Dependence of the mean nearest-neighbour distance of ScAuO2 (P6_3/mmc) on thickness of a film with (10-10) faces

For ScAuO2 (P6_3/mmc), the thickness of a film with (10-10) faces is sought that gives a mean nearest-neighbour distance of 2.0657 Å, with a tolerance of 0.0007 Å. All runs use MACE-MPA-0 in MACE. Only the settings 5.6, 8.4, 11.2 and 13.9 Å are available for the calculations.

Starting at 8.4 Å, the calculation yields 2.0605 Å.

Too low. To learn which direction raises it, the next run is at 11.2 Å, which gives 2.0607 Å.

The change was in the right sense but too small. A run further along, at 13.9 Å, yields 2.0654 Å.

That lies within the tolerance, and no further runs are needed.

Each of the runs described is set out in the table that follows, in the order performed.

| thickness (Å) | mean nearest-neighbour distance (Å) |
|---|---|
| 8.4 | 2.0605 |
| 11.2 | 2.0607 |
| 13.9 | 2.0654 |